### NaBr (rock salt): the share of Na replaced by Li required for a specified longitudinal speed of sound

Calculations with PBEsol in Quantum ESPRESSO 7.5 were used to establish the share of Na replaced by Li at which NaBr (rock salt) attained a longitudinal speed of sound of 3.68 km/s, with a tolerance of 0.03 km/s. The grid of settings comprised 0, 25, 50, 75 and 100 % only.

The search began at 25 %, where the value was 3.49 km/s.
A second run was needed to determine the direction, because the value was too low. At 50 % it gave 3.60 km/s.
From the last two points, a linear estimate put the target at roughly 68 %. The closest setting, 75 %, was used next and gave 3.73 km/s.
No available setting reproduced the target of 3.68 km/s within the tolerance. It lay between the results for the neighbouring settings 50 % and 75 %. The better of these was 75 %, with 3.73 km/s, and a straight line through both results crossed the target at approximately 65 %.

For reference, the runs were collected in the table below, arranged in the sequence in which they were made.

| share replaced (%) | longitudinal speed of sound (km/s) |
|---|---|
| 25 | 3.49 |
| 50 | 3.60 |
| 75 | 3.73 |